Which of the crystals of space group C2/m has the volume per atom we want

Here's the question. We have 9 crystals of space group C2/m. Which one has a volume per atom of 12.160 Å³, within 0.400 Å³? We calculate the volume per atom with LDA in Quantum ESPRESSO, one candidate at a time. Here's the mean atomic mass of each candidate. That part is known already.

```
candidate    mean atomic mass (u)
TiRu3O8                        40
V2Mn2O7                        29
CsSc3Au2Te6                   119
CoHgPd2O4                      67
As                             75
Sc2AlGa3N6                     34
SiO2                           20
ScGaInN3                       45
YScN2                          40
```

Earlier results on crystals of space group C2/m tell us something. Mean atomic masses and volumes per atom mostly rise together there. A higher mean atomic mass points to a larger volume per atom. That guides the search.

Start with CsSc3Au2Te6. It comes out at 28.682 Å³.

That's above the target. We go for a lower mean atomic mass: TiRu3O8, with 40 u. Result: 10.137 Å³.

A linear estimate from the last two results says: mean atomic mass near 49 u. The nearest candidate left is ScGaInN3, with 45 u. Result: 10.851 Å³.

The value is too low, so we move to a higher mean atomic mass. We take CoHgPd2O4 (67 u) and get 12.292 Å³.

This crystal fits. The search ends here.